Tuning the band gap of ZnSiN2 (P3m1) by biaxial strain in the (11-20) plane

Which biaxial strain in the (11-20) plane gives ZnSiN2 (P3m1) a band gap of 0.416 eV within 0.020 eV? Calculations with rVV10 in Quantum ESPRESSO 7.5 answer this. The geometries come from a prior relaxation with PBE. Runs are restricted to 0, +1, +2 and +3 %, with no intermediate settings possible.

Starting from 0 % gives 0.640 eV. Since the first run, at the extreme setting, came out too high, the search can only move in one direction. +2 % comes next and gives 0.421 eV. That matches the target of 0.416 eV within the tolerance, and the search stops here.